This search concerns AlInAsP (P3m1): which biaxial strain in the (0001) plane brings its volume per atom to 23.88 Å³, within 0.03 Å³? Each run is a calculation with SevenNet-0+D3(BJ) in SevenNet. The runs are restricted to the settings -1, -0.5, 0, +0.5 and +1 %. Intermediate values cannot be computed.

The first run, at 0 %, gives 24.05 Å³. As stretching a crystal usually gives it more volume, and the present result is too high, the setting -1 % lies on the appropriate side. Its run gives 23.74 Å³. Drawing a straight line through the last two results places the target at about -0.55 %. The run is made at -0.5 %, the nearest setting, and gives 23.89 Å³. Since this is within the tolerance, the search is closed, having taken three runs in total.